For InSb (zinc blende), which thickness of a film with (110) faces brings the electron affinity to 4.11 eV? We accept a result within 0.02 eV. Calculations are done with PBE+D3(BJ), using GPAW 26.7.0. The atomic positions and cells were first relaxed with PBE. Runs are possible only at 4.7, 9.4, 14.1 and 18.8 Å.

First run: 4.7 Å. Result: 3.77 eV.

As the first run was made at an end of the range and fell short, there is just one direction left to explore. Trying 9.4 Å gives 3.86 eV.

Right direction, too short a step. Next run: 14.1 Å. Result: 4.11 eV.

Close enough. The search stops after three runs.